## Finding a match for a specified band gap among crystals of space group Cm

To find a crystal among 13 crystals of space group Cm whose band gap equals 1.42 eV within 0.10 eV, we calculated the band gap candidate by candidate using PBE in Quantum ESPRESSO 7.5. Prior to these calculations, the crystal structures were relaxed with LDA.

The known values of the mean atomic mass for the candidates are collected in the following table.

```
candidate	mean atomic mass (u)
LaYSc2O6	41.37
In2SbP	95.59
Ga3AlN4	36.52
Cs2Pb2Br3Cl3	102.63
Al2GaInO6	33.45
Fe2NiPdPt2	111.16
SiGeN2O	28.95
Ga3AlAs4	66.98
CrPdSeO	63.35
Cs2Ge2Br3Cl3	75.71
AlGa3P4	45.01
PdPTe	88.33
ZrSiN2O	32.66
```

Among crystals of space group Cm, earlier results indicate that a higher mean atomic mass is mostly accompanied by a smaller band gap. This relation was used to select the next candidate.

We began with In2SbP, for which the calculation yields 0.00 eV. As the value lies below the target, the search continued with Ga3AlAs4, which has a lower mean atomic mass of 66.98 u and gives 0.81 eV. A straight line through the last two results puts the target at a mean atomic mass of about 45.43 u. Of the candidates left, AlGa3P4 comes nearest, with 45.01 u. It gives 1.49 eV. The crystal thus meets the target of 1.42 eV within the tolerance and is the one the search was aimed at.